### GdH3O3 (P6_3/m): control of the strain normal to the plane by variation of the biaxial strain in the (0001) plane

The question addressed here is which biaxial strain in the (0001) plane yields a strain normal to the plane of 0.387 % for GdH3O3 (P6_3/m), within 0.070 %. It is answered by MACE-MPA-0 calculations in MACE 0.3.16. Runs can be carried out at -1, -0.5, +0.5 and +1 % and at no other settings.

A first run at +1 % gives −0.642 %.

Because a crystal that is stretched in a plane usually gets thinner across it, and the current value is too low, the search was moved to −0.5 %. There, 0.340 % was obtained.

The target value, 0.387 %, is thus reached within the tolerance, and the search was stopped.